This page tracks a search for the shear strain between [001] and [010] that brings the minimum direct gap of Li4TiO4 (Cmcm) to 6.489 eV within 0.004 eV, with each run done in VASP 6.6.1 at the HSE06 level. Before these calculations, all structures were relaxed with PBEsol. The calculations can only be carried out at 0, +2.25, +4.5 and +6.75 %, so the answer has to come from among these settings.

At 0 %, the first calculation yields 6.517 eV. Since the extreme setting we began with gave a value that was too high, the search could only proceed in one direction. Running +2.25 % next gave 6.515 eV. The value changed the right way but fell short, so we push on to +4.5 %, which yields 6.490 eV. The result is within the tolerance, which completes the search after three runs.